From 15 single layers, a crystal with an ionisation energy of 5.9 eV, within 0.1 eV, was sought. Each candidate was calculated individually with PBE in VASP. The geometries used here were taken from earlier relaxations with PBEsol. Values of the band gap from earlier calculations are given for all candidates in the table that follows.

\begin{tabular}{lr}
\hline
candidate & band gap (eV) \\
\hline
AlBr3 & 4.10 \\
NaAgBi2Cl8 & 1.67 \\
AsP & 0.58 \\
W2MoO6 & 1.24 \\
ZrHfS4 & 1.09 \\
GaTe & 1.47 \\
GeSnSb4Te2Se6 & 0.41 \\
PtSnSe3S & 0.81 \\
Mo3Se2S4 & 1.73 \\
SbP & 0.27 \\
CdGeCl6 & 2.73 \\
Sb2Se3 & 0.54 \\
Zr3Se4S2 & 0.57 \\
W3Se2S4 & 1.87 \\
MnGeP2Se6 & 0.57 \\
\hline
\end{tabular}

Earlier results for single layers showed that those with a larger band gap mostly had a higher ionisation energy. This guided the choice of candidates. The first candidate was Sb2Se3, for which the ionisation energy came out as 5.4 eV. The result was too low, so a crystal with a larger band gap was chosen next: ZrHfS4, with a band gap of 1.09 eV. It gave 6.3 eV. The straight line through the previous two results reached the target at a band gap of about 0.85 eV. Among those left, PtSnSe3S was nearest, at 0.81 eV, and its result was 5.4 eV. The search ended without a match. From the results obtained and the rule that guided the search, the band gap of the wanted crystal was expected to lie between 0.81 eV and 1.09 eV, but none of the untried candidates fell in that range. The closest result was that of ZrHfS4, at 6.3 eV.